## Targeting a prescribed ionisation energy of MoSe2 (P6_3/mmc) via the number of layers

The target is an ionisation energy of 4.97 eV ± 0.02 eV for MoSe2 (P6_3/mmc). The number of layers is varied and each setting is evaluated with PBE+D3(BJ) in VASP. Calculations are available only at the following settings: 1, 2, 3 and 5 layers.

Starting at 5 layers, the calculation returns 4.92 eV.
An extreme setting was tried first. Its result was too low, which leaves only the settings on one side of it. Of these, 3 layers is run next and gives 4.96 eV.
The target of 4.97 eV is thus reached within tolerance after two runs.